Which share of Cu replaced by Al gives SrCuO2 (P4/mmm) a lattice parameter a of 3.9212 Å, to within 0.0020 Å? We find out by calculating with HSE06 in the unnamed code. The settings we can actually compute are 0, 8.33, 12.5 and 25 %, and that is the full list.

At 0 %, our first calculation gives 3.9163 Å. Starting at an end of the range, we get a value that is too low. That leaves one direction to search in. 12.5 % comes next and gives 3.9303 Å.

The linear estimate from the last two runs puts the target at about 4.4 %. So we go to 8.33 %, the nearest setting we have, which gives 3.9258 Å. No setting does the job. The neighbours 0 % and 8.33 % bracket 3.9212 Å, but both miss the tolerance. Of the two, 8.33 % gets nearest, with 3.9258 Å. Interpolating linearly between them, we would hit 3.9212 Å at about 4.3 %.

This table collects the runs described above, in the order we did them.

```
share replaced (%)   a (Å)
0                   3.9163
12.5                3.9303
8.33                3.9258
```